Question: which of the 12 crystals of space group P3_121 has a band gap of 4.896 eV, within 0.200 eV? The band gap is calculated with PBE in GPAW, one candidate at a time. Structures: relaxed with PBEsol before these calculations. Already available for all candidates is the mean atomic mass:

```
candidate,mean atomic mass (u)
BeF2,15.7
GeO2,34.9
InAsO4,42.3
SrLi2SiO4,24.2
SiO2,20.0
Li2SiPbO4,39.1
AlNO4,17.5
CO2,14.7
AlAsO4,27.7
HgSe,139.8
AlPO4,20.3
GaAsO4,34.8
```

The choice is guided by earlier results for crystals of space group P3_121, in which those with a higher mean atomic mass mostly have a smaller band gap. First, BeF2. Result: 8.310 eV. Above the target, so the choice moves to a higher mean atomic mass. InAsO4 (42.3 u) gives 2.485 eV. A straight line through the last two results puts the target at a mean atomic mass of about 31.3 u. Nearest among those left: GaAsO4 (34.8 u), which gives 3.232 eV. The result falls short of the target. Next: AlNO4, whose mean atomic mass is lower (17.5 u). Result: 5.658 eV. The last two results, joined by a straight line, place the target near a mean atomic mass of 22.9 u. SrLi2SiO4, with 24.2 u, comes nearest and gives 4.867 eV. This meets the target of 4.896 eV, so the search ends with this crystal.